Using VASP 6.6.1 with r2SCAN, we search for the share of Al replaced by Zn at which the lattice parameter a of Al5GaSbAs3P2 (Cm) equals 14.990 Å, allowing 0.004 Å. Runs can be performed at 0, 6.67, 10 and 20 %, but not at any intermediate setting.

A first run at 6.67 % gives 14.980 Å.

The result falls short of the target, and with one point the direction is unclear. At 10 % we obtain 14.989 Å. This meets the target: at 10 %, the result is 14.989 Å, after two runs.